### The work function of films with (11-20) faces that contain carbon: a search for a target value

Here we search among crystals. There are 14 films with (11-20) faces that contain carbon to choose from. We want a work function of 3.34 eV (within 0.03 eV). Each calculation uses the unnamed code with PBE and covers one candidate. From earlier calculations, we have the following values of mean nearest-neighbour distance.

```
candidate,crystal structure,film,mean nearest-neighbour distance (Å)
TaMoCN(11-20),P3m1,7.3 Å,2.0926
Ge2PbC(11-20),P-6m2,7.9 Å,2.1255
HfNbAlC(11-20),P-3m1,8.0 Å,2.3098
TiWCN(11-20),P3m1,8.7 Å,2.0875
Ti3WC4(11-20),R-3m,4.6 Å,2.0968
NbSiC2(11-20),P3m1,8.0 Å,1.9241
Hf3NbC4(11-20),R-3m,4.9 Å,2.2245
HfTiCN(11-20),R3m,4.7 Å,2.1042
HfTaNb2C3(11-20),R3m,4.8 Å,2.1077
Si2GeC(11-20),R3m,5.2 Å,2.0016
MoC(11-20),WC type,8.7 Å,2.1283
GePb3C2(11-20),P3m1,6.0 Å,2.1930
Ti4Al2CN(11-20),P-3m1,4.5 Å,2.1981
Nb4PC2S(11-20),P-6m2,6.6 Å,2.2329
```

For films with (11-20) faces that contain carbon, past results show a trend. When the mean nearest-neighbour distance is larger, the work function is mostly smaller. We let this guide the search.

We begin with TiWCN(11-20). Its calculated work function is 4.24 eV. Since the value exceeds the target, the next candidate should have a larger mean nearest-neighbour distance. This is HfNbAlC(11-20), at 2.3098 Å, which yields 3.35 eV. This crystal meets the target, 3.34 eV, and we stop after two runs.